### Finding the biaxial strain in the (001) plane at which Si3Ge2PbC2 (Cm) reaches a given volume per atom

In this exercise we look for the biaxial strain in the (001) plane at which Si3Ge2PbC2 (Cm) has a volume per atom of 17.749 Å³, within 0.020 Å³. The calculations are done with PBEsol in GPAW. In this exercise the calculations can be carried out only at the settings -0.5, 0, +0.5 and +1 %, so the answer must be chosen from among these values.

A first calculation at +1 % yields 18.121 Å³.

So far the value is too high. Since stretching a crystal usually gives it more volume, the next setting should lie on the side that corrects this, and we therefore try +0.5 %, which gives 17.999 Å³.

From a linear estimate through the last two runs, the target should lie near −0.52 %. The closest setting on offer is −0.5 %, which gives 17.746 Å³.

This is within the tolerance of the target, so the search ends here.